For Ti2CS (P6_3/mmc), the question was at which pressure its lattice parameter c would equal 11.20 Å, within 0.01 Å. It was answered with PET-OMat-S calculations run in UPET 0.3.1. No runs were possible at settings other than 0, 2.5, 5 and 10 GPa.

A first run was made at 0 GPa, giving 11.25 Å. The value so far was too high. Since pressure usually shortens the lattice parameters, the next run used 5 GPa, which gave 11.15 Å. A linear estimate from the last two runs put the target at about 2.5 GPa, so the next run was at 2.5 GPa, the closest setting available. It gave 11.20 Å. This met the target within the tolerance. In all, three runs were made.

Every run mentioned above appears in the table below, in the order it was made.

| pressure (GPa) | c (Å) |
|---|---|
| 0 | 11.25 |
| 5 | 11.15 |
| 2.5 | 11.20 |